Calculations with PBE, run in GPAW 26.7.0, are used here to find which of 11 crystals that contain iron has a volume per atom of 9.84 Å³, within a tolerance of 0.20 Å³, testing one candidate at a time. To guide the choice, the table below gives the mean atomic mass of each candidate, which is known in advance.

| candidate | structure | mean atomic mass (u) |
|---|---|---|
| TaMnFe4 | P-6m2 | 76.5 |
| Fe5SnB2 | I4/mcm | 52.4 |
| VFeO3 | R32 | 31.0 |
| MgFeO2 | R-3m | 28.0 |
| Fe2CoNi | P2/m | 57.3 |
| TaNbAl2Fe4 | R-3m | 68.9 |
| FeMoGe2 | P2_1 | 74.3 |
| MnFeNi3Pt3 | P4mm | 109.0 |
| LiZnFe2As2 | P4mm | 55.6 |
| MnFe3Co2Ni2 | Fmmm | 57.2 |
| FePd | P4/mmm | 81.1 |

In earlier results for crystals that contain iron, the mean atomic mass and the volume per atom have mostly risen together, so that a higher mean atomic mass meant a larger volume per atom. The search follows this trend.

1. For FeMoGe2, tried first, the volume per atom is 14.53 Å³.
2. The last result lies above the target, which calls for a lower mean atomic mass. The candidate MgFeO2, at 28.0 u, yields 9.79 Å³.

With this, the target of 9.84 Å³ is met within the tolerance, and the search among the crystals is over.